Tuning the in-plane stress of W2Mo2SeS7 (Cm) by varying the biaxial strain in the (100) plane

Using PBE+D3(BJ) in the unnamed plane-wave code, we searched for the biaxial strain in the (100) plane at which W2Mo2SeS7 (Cm) has an in-plane stress of 5.99 GPa, within 0.70 GPa. Only -2.4, -1.2, +1.2 and +2.4 % are available as settings for the runs.

At -1.2 %, the result is -3.55 GPa.

It is known that more stretching needs more tensile stress. The result so far was too low, so the next setting was +1.2 %. This gave 3.25 GPa.

A straight line through the last two runs points to about +2.2 %. The run at +2.4 %, the nearest setting, gives 6.22 GPa.

The search stops here, since the result matches 5.99 GPa within the tolerance.

The table summarizes the runs described above in chronological order.

```
strain (%)	in-plane stress (GPa)
-1.2	-3.55
1.2	3.25
2.4	6.22
```